**Tuning the minimum direct gap of Zr3HfO8 (P-4m2) by strain along [110] under uniaxial stress**

We searched for the strain along [110] under uniaxial stress that brought the minimum direct gap of Zr3HfO8 (P-4m2) to 4.123 eV, to within 0.010 eV, using PBEsol calculations in CP2K 2026.2. Before these calculations, the crystal structures had been relaxed with r2SCAN. Only a fixed set of settings was available for the simulations: 0, +0.8, +1.6 and +2.4 %.

The search began at +2.4 %, which gave 4.041 eV.

The first run had used the setting at one end of the range, and its value came out too low. That left only settings on one side, so the next run used +0.8 %, which gave 4.148 eV.

Since +0.8 % and +2.4 % bracketed the target, +1.6 % was tried next and gave 4.100 eV.

The target of 4.123 eV lay between the results for +0.8 % and +1.6 %, two neighbouring settings, but neither came within the tolerance. The closer of the two was +1.6 %, at 4.100 eV. A straight line between the two results reached the target at about +1.22 %.